For ThCr2Ge2 (I4/mmm), the pressure is sought at which the lattice parameter a comes to 4.09 Å, with a tolerance of 0.01 Å. Each run uses MACE-MPA-0 as implemented in MACE 0.3.16. The available runs are restricted to the settings 0, 2.5, 5 and 7.5 GPa.

Starting at 0 GPa, the calculation returns 4.16 Å. As the current value is too high and pressure usually shortens the lattice parameters, the search moves to 5 GPa. The result there is 4.07 Å. The results at 0 GPa and 5 GPa enclose the target. A run at the intermediate setting 2.5 GPa gives 4.12 Å. No available setting reproduces the target of 4.09 Å within the tolerance. It lies between the results for the neighbouring settings 2.5 GPa and 5 GPa, of which 5 GPa is closer, with 4.07 Å. Linear interpolation between the two gives about 4.0 GPa.